The question is which strain along [100] under uniaxial stress brings the minimum direct gap of Sc2AlInN4 (P-4m2) to 1.655 eV, within 0.005 eV. It is answered by PBE calculations carried out with CP2K. Runs are available at -2.25, -1.5, -0.75 and 0 % and at no intermediate or further settings.

Starting at 0 %, the calculated value is 1.724 eV. With the first run at the edge of the range giving too high a value, the search could only move in one direction. -1.5 % was therefore used next and gave 1.658 eV. This meets the target within the tolerance. The search stops here, with two runs made in total.